Aim: to find which of 14 crystals of space group I-42m has a band gap of 3.18 eV, within 0.09 eV. The band gap is calculated with HSE06@PBE in GPAW, one candidate at a time. No relaxation was performed at this stage. The structures had already been relaxed with PBEsol. The mean atomic mass of each candidate is already known and is listed below.

```
candidate	mean atomic mass (u)
NaLaGe2O6	40.32
Ba6SiSnO10	62.82
CaHfAl2O6	36.85
CaLi2PbO4	40.64
Pt4TeS3	125.51
AlIn3P4	61.92
AlGa2InAs4	72.62
Rb2GaInSe4	83.92
KAg2PS4	51.76
Zr3HfSe8	90.33
ZrGe3O8	36.43
LiHf2SbO6	58.17
CdAg2SiSe4	84.01
K2HgSnTe4	113.49
```

For crystals of space group I-42m, previous results show that the band gap is mostly smaller where the mean atomic mass is higher. The next candidate is chosen with this in mind.

1. Candidate 1: AlGa2InAs4. Result: 1.23 eV.
2. Below target. Next: ZrGe3O8, lower mean atomic mass (36.43 u). Result: 3.54 eV.
3. A straight line through the last two results puts the target at a mean atomic mass of about 42.07 u. Of the remaining candidates, CaLi2PbO4 (40.64 u) comes nearest, and it gives 3.12 eV.

This is the crystal that was sought, and the search ends.